To find the share of O replaced by S at which W2MoO9 (Cmmm) has a maximum zone-centre vibration frequency of 532.35 cm⁻¹ (within 10.00 cm⁻¹), I ran PET-MAD-S 1.6 calculations in UPET. The set of possible settings is fixed: 33.3, 66.7, 88.9 and 100 %.

At 33.3 %, the first calculation gives 804.83 cm⁻¹.
The opening run was at the limit of the settings and gave too high a value. All other settings are therefore on the same side, and 66.7 % came next. It returned 565.61 cm⁻¹.
That moved toward the target without reaching it, so the next run is at 100 %. It gives 449.97 cm⁻¹.
The target lies between the results at 66.7 % and 100 %, so the next run is at 88.9 %, between the two. It gives 532.32 cm⁻¹.
The value is acceptably close to 532.35 cm⁻¹, so no further runs are needed.